**Finding the share of In replaced by Ga that gives In2AsP (Pmn2_1) a target lattice parameter c**

At what share of In replaced by Ga does the lattice parameter c of In2AsP (Pmn2_1) come to 6.44 Å, within 0.02 Å? To find out, we ran PBEsol calculations in the unnamed code at several settings. The settings open to us are 0, 25, 50, 75 and 100 %, and no runs are possible in between.

At 50 %, the first calculation yields 6.68 Å. The value is too high, and one run cannot show which direction helps, so we add a run at 25 %, giving 6.80 Å.

A linear estimate based on the last two runs suggests about 100 %, so the next run is at 100 %, which comes out at 6.44 Å. This meets the tolerance, and the search is finished.